Screening crystals of space group I4/mmm that contain iodine for their band gap

This section describes a search among 8 crystals of space group I4/mmm that contain iodine for a band gap of 2.57 eV, allowing 0.10 eV. Candidates are calculated one at a time with PBE in SIESTA. The table below lists the volume per atom of each candidate, as known from earlier calculations.

```
candidate,volume per atom (Å³)
K4I2O,36.012
Cs3Rb2I3Br2,50.323
Ba2CuI2Cl4,35.527
Sr2CuI2Cl4,34.189
Ca3H2I4,39.889
Ca2CuI2Cl4,32.399
Li3AuI4,28.358
Na3ScI4F2,43.070
```

To guide the choice, we rely on earlier results for crystals of space group I4/mmm that contain iodine: in these, a larger volume per atom is mostly found together with a larger band gap.

1. The search opens with K4I2O, which gives 1.31 eV.
2. Too low. Following the rule of thumb, we move to a larger volume per atom and calculate Na3ScI4F2 (43.070 Å³), which gives 2.52 eV.

The result agrees with the target within the tolerance, so the search ends with this crystal.